Using WC in Quantum ESPRESSO 7.5, we calculate the band gap of 16 crystals that contain potassium one by one until one reaches 0.86 eV within 0.10 eV. A relaxation with PBEsol precedes these calculations and fixes the structures. Each candidate comes with a known mean atomic mass, listed below.

| candidate | mean atomic mass (u) |
|---|---|
| KCrF3 (cubic perovskite) | 30 |
| K4HgAsP (R3m) | 66 |
| KO (P-62m) | 28 |
| KNaGa2Te4 (I422) | 89 |
| KIO3 (P2_1/m) | 43 |
| KGaSnO4 (P6_3) | 42 |
| K4PbO4 (P-1) | 48 |
| K3Li3AsP (R3m) | 31 |
| K2CdHgCl6 (P4/mmm) | 60 |
| KMgSb (P6_3mc) | 62 |
| K4HgP2 (R-3m) | 60 |
| KFe2Sb2 (I4/mmm) | 79 |
| KAgO2 (P2_1/c) | 45 |
| KCu2Se2 (I4/mmm) | 65 |
| KTeCN (Pbcm) | 48 |
| KSnF3 (cubic perovskite) | 43 |

Earlier work on crystals that contain potassium shows the band gap mostly falling as the mean atomic mass rises, so candidates with a higher mean atomic mass are expected to have a smaller band gap. We begin with KTeCN, which gives 2.60 eV. Since the value lies above the target, we choose a higher mean atomic mass and calculate KFe2Sb2 (79 u), which gives 0.00 eV. A linear estimate from the last two results suggests a mean atomic mass of about 69 u. Among those left, K4HgAsP is closest with 66 u. Its result is 0.86 eV. That matches the target of 0.86 eV, and the search stops after three runs.